# Search among crystals that contain indium for a specified mean nearest-neighbour distance

Among 16 crystals that contain indium, the one with a mean nearest-neighbour distance of 3.04 Å, within 0.03 Å, was sought. The mean nearest-neighbour distance was calculated for one candidate at a time with r2SCAN+SOC in the unnamed code. For all candidates, the mean atomic mass is known in advance, as listed below.

| candidate | structure | mean atomic mass (u) |
|---|---|---|
| In3AgAs2Se2 | P-4m2 | 95.0 |
| In3Rh2 | P-3m1 | 110.1 |
| InHg | R-3m | 157.7 |
| InCuTe2 | R-3m | 108.4 |
| AlIn3As3N | P3m1 | 76.3 |
| CaIn2 | P6_3/mmc | 89.9 |
| InGeB | P6_3/mmc | 66.1 |
| In2Ni3Ag | P6/mmm | 85.6 |
| GaInBiAs | R3m | 117.1 |
| InRuPb | Imma | 141.0 |
| LiInAuSn | F-43m | 109.4 |
| InBiS2 | P-6m2 | 97.0 |
| AlIn3PN3 | P3m1 | 55.6 |
| Al2InBiAs2 | P3m1 | 87.9 |
| In4PN3 | P-43m | 66.5 |
| InP | rock salt | 72.9 |

In the search, use was made of the tendency, seen in earlier results for crystals that contain indium, of a higher mean atomic mass to go mostly with a larger mean nearest-neighbour distance. The first candidate is InP, whose mean nearest-neighbour distance was calculated as 2.75 Å. A crystal with a higher mean atomic mass was needed after this low value, and InCuTe2, at 108.4 u, was calculated, giving 2.87 Å. Too low a result led to the choice of a crystal with a higher mean atomic mass, namely InRuPb (141.0 u), which yielded 2.80 Å. Contrary to expectation, the result for InRuPb lies further from the target, so the mean atomic mass alone is not decisive. Further candidates were then calculated. A crystal with a higher mean atomic mass was needed after this low value, and InHg, at 157.7 u, was calculated, giving 3.02 Å. With this, the sought crystal was found after four runs in total.